Task: find the biaxial strain in the (001) plane at which Ba2SrTi3O9 (P4mm) has an in-plane stress of 6.761 GPa, give or take 0.700 GPa. Each run uses PBEsol in VASP. Only a fixed set of settings is allowed: -2.4, -1.2, +1.2 and +2.4 %.

We start at +1.2 %. The result is 3.655 GPa. So far the value is too low. Since more stretching needs more tensile stress, the search moves to +2.4 %. The result is 7.026 GPa. That lies within the tolerance. The search is complete after two runs. Between the runs, interpolation gives about +2.31 % for exactly 6.761 GPa.